Setting the lattice parameter a of AlGa5P2N4 (Cm) by adjusting the share of N replaced by C

This page records a search for the share of N replaced by C at which the lattice parameter a of AlGa5P2N4 (Cm) comes to 12.9701 Å, with a tolerance of 0.0100 Å. All runs use PBE in VASP. Any answer must be taken from the settings that can actually be run, which are 0, 8.33, 12.5 and 25 %.

The search begins with a run at 8.33 %, giving 12.8222 Å.

The value is too low, but one run alone does not tell us which way to move. A second run at 25 % gives 12.9757 Å.

That is within the tolerance, and the search is complete.